I looked for the thickness of a film with (100) faces that brings the electron affinity of Al4N3F3 (C2) to 3.323 eV, within 0.040 eV, using PBEsol in Quantum ESPRESSO and trying one setting after another. Runs are possible only at 4.1, 8.1, 12.2 and 16.2 Å, so that is the set of settings to choose from.

The first setting was 12.2 Å, with a result of 3.216 eV. This was below the target, but with only one run I could not tell which direction to take, so I tried 16.2 Å next and got 3.154 eV. The change went the wrong way, so I turned around and ran 8.1 Å. That gave 3.318 eV. Since this lies within the tolerance, the search was complete after three runs.